The task: find, among 9 crystals that contain niobium, a crystal whose minimum direct gap is 0.543 eV within 0.090 eV. We run PBEsol in VASP 6.6.1, one candidate at a time. Structure relaxation was done first, with PBE, and the values here build on those structures. Here is the mean atomic mass of every candidate, which we know beforehand.

```json
[
  {"candidate": "Cs4NbBiCl12", "structure": "R-3m", "mean atomic mass (u)": 69.9},
  {"candidate": "Nb2Pd3Se8", "structure": "Pbam", "mean atomic mass (u)": 87.4},
  {"candidate": "Cs4NbBiI12", "structure": "R-3m", "mean atomic mass (u)": 130.9},
  {"candidate": "YNbO4", "structure": "P2/c", "mean atomic mass (u)": 41.0},
  {"candidate": "Nb2O5", "structure": "I4/mmm", "mean atomic mass (u)": 38.0},
  {"candidate": "ScNbO4", "structure": "Cmmm", "mean atomic mass (u)": 33.6},
  {"candidate": "NbVZnCdO7", "structure": "P1", "mean atomic mass (u)": 39.4},
  {"candidate": "Cs4NbBiBr12", "structure": "R-3m", "mean atomic mass (u)": 99.6},
  {"candidate": "Nb2Pd3S8", "structure": "Pbam", "mean atomic mass (u)": 58.6}
]
```

In earlier results for crystals that contain niobium, the minimum direct gap was mostly smaller where the mean atomic mass was higher. This tells us which candidate to try next.

1. Starting with Cs4NbBiI12, we get 0.375 eV.
2. The result falls short, so we pick Cs4NbBiBr12, whose mean atomic mass is lower at 99.6 u. We get 0.539 eV.

The search stops with this crystal, since it is the one we were looking for.